**Matching a wanted minimum direct gap within crystals that contain nitrogen**

Which of 9 crystals that contain nitrogen has a minimum direct gap of 4.60 eV, within 0.20 eV? We calculate the minimum direct gap one candidate at a time with WC in Quantum ESPRESSO. The mean nearest-neighbour distance of each candidate is known from earlier calculations and is listed in the following table.

```json
[
  {"candidate": "NaCNO", "structure": "R3m", "mean nearest-neighbour distance (Å)": 1.515},
  {"candidate": "AlBN2", "structure": "P3m1", "mean nearest-neighbour distance (Å)": 1.642},
  {"candidate": "AlBPN", "structure": "P3m1", "mean nearest-neighbour distance (Å)": 1.768},
  {"candidate": "BaSrNCl", "structure": "R3m", "mean nearest-neighbour distance (Å)": 2.765},
  {"candidate": "ScN", "structure": "P6_3/mmc", "mean nearest-neighbour distance (Å)": 2.133},
  {"candidate": "B2PN", "structure": "Pmc2_1", "mean nearest-neighbour distance (Å)": 1.691},
  {"candidate": "Ga3P2N", "structure": "I-4m2", "mean nearest-neighbour distance (Å)": 2.188},
  {"candidate": "Zr3N4", "structure": "Fd-3m", "mean nearest-neighbour distance (Å)": 2.126},
  {"candidate": "ScAlN2", "structure": "P4/mmm", "mean nearest-neighbour distance (Å)": 2.149}
]
```

Since earlier results for crystals that contain nitrogen show a larger mean nearest-neighbour distance mostly accompanying a smaller minimum direct gap, the search among them relied on this tendency. The first calculation, for B2PN, yields 0.87 eV. With the result too low, the search moves to NaCNO, whose mean nearest-neighbour distance of 1.515 Å is smaller, and obtains 4.64 eV. Since this result lies within the tolerance, the crystal is the one sought, and no further candidates were needed.